At what strain along [110] under uniaxial stress does the uniaxial stress of Cd3SnTe2Se2 (P4mm) come to 0.6 GPa, within 0.1 GPa? Calculations with rev-vdW-DF2 in VASP 6.6.1 answer this. Values exist only at -1.6, -0.8, +0.8 and +1.6 %, with no intermediate settings.

The search starts at −0.8 %, with −0.7 GPa. With the current value too low, the search moves to +1.6 %, because more stretching needs more tensile stress. This setting gives 1.2 GPa. A straight line through the last two runs reaches the target at about +0.84 %, and the nearest available setting, +0.8 %, gives 0.6 GPa. This is within the tolerance of the target, and the search ends.